The question was which of 11 crystals of space group C2/m had a Young's modulus of 31.62 GPa, within 1.00 GPa. We calculated the Young's modulus one candidate at a time, with rVV10 in the unnamed code. Earlier work had computed the formation energy for all candidates. The values follow.

| candidate | formation energy (eV/atom) |
|---|---|
| MnZnCl4 | -1.249 |
| SbAsTe3 | -0.044 |
| Al2Se5 | -0.573 |
| MnNiBr2Cl2 | -0.906 |
| GeSnBi4Se8 | -0.376 |
| TiSn2Te2S4 | -0.540 |
| GeP | -0.016 |
| CdNiCl4 | -1.041 |
| B2PN | -0.294 |
| GePb3Se4 | -0.315 |
| Zr2TiTe6 | -0.767 |

The choice followed earlier results for crystals of space group C2/m. In these, the Young's modulus was mostly higher where the formation energy was higher.

GeP was calculated first. The Young's modulus was 66.58 GPa.

This was too high. We picked GeSnBi4Se8, with a lower formation energy of -0.376 eV/atom. The result was 58.75 GPa.

That was too high. So a crystal with a lower formation energy came next: Zr2TiTe6, with -0.767 eV/atom. It gave 46.56 GPa.

A linear estimate placed the target at a formation energy of about -1.246 eV/atom. Among the remaining crystals, MnZnCl4 was closest at -1.249 eV/atom. It came out at 31.76 GPa.

This was the one. It met the target of 31.62 GPa, and the search ended after four runs.